Using GPAW 26.7.0 and LDA, we sought the biaxial strain in the (0001) plane at which the band gap of Mo2Se3S (P3m1) comes to 0.40 eV, with a tolerance of 0.02 eV. These calculations use structures relaxed with r2SCAN+D3(BJ). We can run at -1, 0, +1 and +2 % and at no other setting.

At 0 %, the starting value is 0.73 eV.

Since the value is too high and one run leaves the direction open, we test +2 % and get 0.40 eV. That is within tolerance, so no further run is needed. The search took two runs.